12 crystals that contain titanium. Looking for a maximum zone-centre phonon frequency without LO shift of 169.3 cm⁻¹ (within 30.0 cm⁻¹). One calculation per candidate, PET-OMat-S+D3(BJ) in UPET 0.3.1. Known from earlier runs: the mean nearest-neighbour distance of each candidate. See the table.

| candidate | structure | mean nearest-neighbour distance (Å) |
|---|---|---|
| ZrTiCo2Sb2 | P-4m2 | 2.56 |
| Li2TiWO6 | R3 | 1.90 |
| TiPbCl6 | R3 | 2.41 |
| TiO2 | I4_1/amd | 1.94 |
| TiPbBr6 | R3 | 2.58 |
| SrTiO3 | cubic perovskite | 2.12 |
| ZrTi3N4Cl4 | Cmm2 | 2.16 |
| TiSnS4 | Imma | 2.46 |
| TiWO5 | C2 | 1.88 |
| TiPbI6 | R3 | 2.81 |
| HfTiCl8 | P2 | 2.32 |
| TiSiO4 | Cmmm | 1.83 |

Earlier results on crystals that contain titanium: as the mean nearest-neighbour distance rises, the maximum zone-centre phonon frequency without LO shift mostly falls. A larger mean nearest-neighbour distance usually means a lower maximum zone-centre phonon frequency without LO shift. This guides which candidate to try. First calculation, TiSiO4: 851.1 cm⁻¹. Over target, so larger mean nearest-neighbour distance next. Candidate ZrTiCo2Sb2, mean nearest-neighbour distance 2.56 Å. Result: 272.8 cm⁻¹. From the last two results, a straight line points to a mean nearest-neighbour distance of about 2.69 Å. Ran TiPbBr6 (2.58 Å): 232.2 cm⁻¹. Too high. Next comes TiPbI6, whose mean nearest-neighbour distance is larger at 2.81 Å. Its result is 184.2 cm⁻¹. The crystal we looked for is found. The search ends.